### Finding the biaxial strain in its plane at which WS2 (single layer) reaches a target minimum optical phonon frequency

The task is to tune the biaxial strain in its plane for WS2 (single layer) until its minimum optical phonon frequency is 305.16 cm⁻¹, give or take 0.40 cm⁻¹. Each run is a GFN1-xTB calculation in tblite 0.8.0. Runs are possible only at -0.8, 0, +0.8 and +1.6 %.

Starting at 0 % gives 308.39 cm⁻¹. This is too high. One run does not show which way to go. So a second run is made at +0.8 %. It gives 305.35 cm⁻¹. This is within the tolerance. The search ends after two runs.